We searched 11 crystals that contain barium for one with a bulk modulus of 37.7 GPa, within 5.0 GPa, calculating the bulk modulus of each candidate in turn with SevenNet-0 in SevenNet. Earlier calculations had given the formation energy for every candidate. The values were as follows.

```
candidate                  formation energy (eV/atom)
Ba2Br2O (Cmmm)                                -2.4076
Ba3RuSn2O9 (P-3m1)                            -2.0474
BaCuAgO2 (C2/c)                               -1.2823
BaPbF6 (R-3m)                                 -2.6732
Ba2Sn3PbO9 (P4/mmm)                           -1.9496
BaSrO4 (Amm2)                                 -1.8452
BaSr2Ti3O9 (P-3m1)                            -3.1602
Ba3Zr2NbO9 (P4/mmm)                           -3.1113
BaGa3Sn2 (P-3m1)                              -0.3065
BaZrO3 (cubic perovskite)                     -3.2694
BaGa5 (P6/mmm)                                -0.3295
```

We used a trend seen in earlier results for crystals that contain barium: a higher formation energy mostly went with a lower bulk modulus. We started with Ba3RuSn2O9, which gave 137.1 GPa. With the result too high, we chose BaGa3Sn2, whose formation energy of -0.3065 eV/atom was higher. Its calculation gave 32.4 GPa. Drawing a straight line through the last two results gave a formation energy of about -0.3946 eV/atom for the target. We chose BaGa5, whose formation energy of -0.3295 eV/atom was nearest among those left, and obtained 39.2 GPa. That result matched 37.7 GPa within the tolerance, so the search stopped after three runs.